A target volume per atom of 14.74 Å³ for LaYO3 (P3m1), within 0.01 Å³, is approached by varying the strain along [0001] under uniaxial stress, with each run computed using PBEsol in GPAW 26.7.0. Runs could be performed at -0.75, 0, +0.75 and +1.5 % only.

The search is started at 0 %, where 14.63 Å³ is obtained. Because stretching a crystal usually gives it more volume and the current value was too low, +0.75 % was chosen for the next run, giving 14.68 Å³. Linear estimation based on the last two runs gives a setting of about +1.65 %. The run at +1.5 %, the closest available, results in 14.74 Å³. The tolerance is therefore satisfied, and the search was completed after three runs.